Using VASP 6.6.1 at the r2SCAN level, I search 14 crystals of four elements for a minimum direct gap of 1.156 eV, with a tolerance of 0.090 eV, calculating one candidate at a time.

I start from the mean nearest-neighbour distance values of the candidates, known from earlier calculations and collected in the following table.

| candidate | structure | mean nearest-neighbour distance (Å) |
|---|---|---|
| Ba2MgMoO6 | Fm-3m | 2.136 |
| NaLaTi2O6 | I-42m | 2.063 |
| Mg3CdTe2S2 | Cmm2 | 2.573 |
| MgSnBiP | I2_12_12_1 | 2.642 |
| Mg3Zn2CdSe6 | P3m1 | 2.519 |
| Ti2NiPtGe2 | P-4m2 | 2.476 |
| GaIn2SbP2 | P3m1 | 2.506 |
| AlInAsP | Pmn2_1 | 2.430 |
| MgCdGe2O4 | Pm | 1.918 |
| RbHf2GaO6 | P4/mmm | 2.063 |
| LaCuTeS | P2_1/c | 2.530 |
| MgZn2HgTe4 | P-4m2 | 2.701 |
| MgCdHgS3 | P3m1 | 2.501 |
| Ga3AgAs2Te2 | P-4m2 | 2.554 |

Since earlier results for crystals of four elements mostly pair a larger mean nearest-neighbour distance with a smaller minimum direct gap, I use the mean nearest-neighbour distance to pick which candidate to try.

I start with Mg3Zn2CdSe6, whose minimum direct gap comes out as 1.828 eV. The value lies above the target, so I select MgZn2HgTe4, with a larger mean nearest-neighbour distance of 2.701 Å. I find 1.213 eV. This crystal is the one sought, as its value is close enough to 1.156 eV to meet the tolerance.